At what strain along [001] under uniaxial stress does the minimum direct gap of Al4GaAs5 (Cm) reach 2.154 eV, to within 0.008 eV? This is answered with a series of r2SCAN calculations in GPAW 26.7.0. No intermediate settings are available, as runs are limited to -3, -2, -1 and 0 %.

A first calculation at −1 % returns 2.201 eV. The result exceeds the target. To establish the direction, a further run is made at −2 %, returning 2.153 eV. The run at −2 % gives 2.153 eV, which is close enough to 2.154 eV. In total, two runs were needed.